At which thickness of a film with (11-20) faces does MgCdSeS (P3m1) attain a band gap of 2.7 eV, within 0.1 eV? The question was addressed by a series of PBEsol calculations in VASP 6.6.1. Calculations are available only at 4.2, 8.3, 12.5 and 16.7 Å.

At 8.3 Å, the first calculation yielded 2.3 eV.

As the result lies below the target and the trend is not yet known, a second point was calculated at 12.5 Å, with the result 2.1 eV.

The change went the wrong way, so 4.2 Å was calculated next, on the other side, giving 2.8 eV.

This lies within the tolerance, and the search was completed.